Which of 15 crystals of space group P2_1 has a volume per atom of 9.3 Å³, within 1.0 Å³? The volume per atom is calculated with PBE in VASP, one candidate at a time. Each candidate's mean atomic mass is already available. Here they are.

| candidate | mean atomic mass (u) |
|---|---|
| BeCd2S3 | 55.00 |
| LiCl | 21.20 |
| NaLaMnMoO6 | 40.88 |
| Na | 22.99 |
| BeH2 | 3.68 |
| Bi | 208.98 |
| Ga2SiS | 49.90 |
| CdSe | 95.69 |
| Mg3B | 20.93 |
| BiTe | 168.29 |
| MgSiH6O6 | 11.03 |
| Zn3Se2S | 64.36 |
| KTaSe3 | 91.39 |
| NbSiN3 | 32.60 |
| Li | 6.94 |

For crystals of space group P2_1, earlier data suggest the mean atomic mass and the volume per atom mostly rise together: a higher mean atomic mass usually means a larger volume per atom. This steers the search.

The search opens with KTaSe3, and the result is 26.6 Å³.

The result is above the target. Moving to a lower mean atomic mass, we try BeH2 (3.68 u), which gives 8.7 Å³.

This crystal meets the target, so the search is done.